For 9 sheets that contain gallium, the minimum direct gap is not yet known. The crystal that reaches 1.16 eV, within 0.05 eV, is located by calculating the candidates successively with PBE+D3 in CP2K 2026.2. Listed below is the mean nearest-neighbour distance of each candidate, as found in earlier calculations.

| candidate | form | mean nearest-neighbour distance (Å) |
|---|---|---|
| Ga2SeS | single layer | 2.4207 |
| GaInTe2 | single layer | 2.6651 |
| GaSe | 4 layers | 2.4746 |
| GaTe | 2 layers | 2.5680 |
| GaN | single layer | 1.8592 |
| GaP | single layer | 2.2645 |
| GaInSeS | single layer | 2.5235 |
| GaInSe2 | 2 layers | 2.5872 |
| GaInTeSe | 2 layers | 2.6536 |

Among sheets that contain gallium, a larger mean nearest-neighbour distance has generally gone together with a smaller minimum direct gap in earlier results, and the search makes use of this. The search begins with GaInTeSe. Its minimum direct gap is calculated to be 0.23 eV. As the result falls short of the target, the next candidate should have a smaller mean nearest-neighbour distance. Ga2SeS, with 2.4207 Å, gives 2.16 eV. A straight line through the preceding two results points to a mean nearest-neighbour distance of about 2.5414 Å. The candidate nearest this value is GaInSeS (2.5235 Å), for which 1.25 eV is obtained. A straight line through the last two results places the target at a mean nearest-neighbour distance of about 2.5337 Å. Of the remaining candidates, GaTe comes nearest (2.5680 Å), and it gives 1.15 eV. This crystal therefore meets the requirement, and the search ends.